# Setting the volume per atom of Cu3AgO2 (R-3m) by adjusting the pressure

The aim is to find the pressure at which the volume per atom of Cu3AgO2 (R-3m) equals 12.83 Å³ to within 0.09 Å³. I use MACE-MPA-0+D3(BJ) calculations carried out with MACE 0.3.16. Only the settings 0, 4, 8 and 16 GPa could be computed, so the answer has to be chosen from among them.

A first calculation at 0 GPa results in 13.92 Å³.
At this point my result was too high. It is known that pressure lowers the volume per atom, so the next setting I chose was 8 GPa, and it yielded 12.82 Å³.
The result agrees with 12.83 Å³ within the tolerance, which concluded the search. In total I made two runs.
An interpolation between the runs places exactly 12.83 Å³ near 7.93 GPa.